The aim was a volume per atom of 11.06 Å³ for Si5SnC6 (P3m1), with a tolerance of 0.04 Å³, reached by varying the pressure. All runs were done in tblite 0.8.0 at the GFN1-xTB level. Runs were available for 0, 5, 10 and 15 GPa, and only for these.

At 0 GPa, the starting point, the result was 11.60 Å³. 5 GPa was run next and gave 11.33 Å³. It lay on the side indicated by physics, since pressure lowers the volume per atom and the value so far had been too high. Taking a straight line through the previous two runs, the target lay at about 10.0 GPa. 10 GPa was the nearest setting available and gave 11.09 Å³. The search ended here, since the result was within the tolerance.